**Which of the crystals of two elements has the wanted volume per atom**

Goal: a volume per atom of 27.0 Å³, to within 1.0 Å³. The candidates are 14 crystals of two elements. HSE06 calculations in VASP are run for one at a time. The table lists the known mean atomic mass of each candidate:

| candidate | mean atomic mass (u) |
|---|---|
| BaTe (CsCl type) | 132.47 |
| NaH (P6_3/mmc) | 12.00 |
| ZrN (rock salt) | 52.62 |
| SrO (rock salt) | 51.81 |
| InPd (rock salt) | 110.62 |
| SiGe (wurtzite) | 50.36 |
| PbS (rock salt) | 119.63 |
| MgO (rock salt) | 20.15 |
| KBr (zinc blende) | 59.50 |
| TiAl3 (I4/mmm) | 32.20 |
| ZnSe (zinc blende) | 72.18 |
| CuI (CsCl type) | 95.22 |
| HfTe2 (CdI2 type) | 144.56 |
| NaF (rock salt) | 20.99 |

Earlier results for crystals of two elements show a trend. Those with a higher mean atomic mass mostly have a larger volume per atom. This guides the choice. The first candidate is SiGe. Its volume per atom comes out at 21.3 Å³. This falls short. A higher mean atomic mass should help, so ZnSe is tried. Its mean atomic mass is 72.18 u, its result 23.2 Å³. Draw a straight line through the last two results. It reaches the target near a mean atomic mass of 115.82 u. The closest remaining candidate is PbS (119.63 u), which gives 26.6 Å³. This is within the tolerance. It is the crystal we were looking for.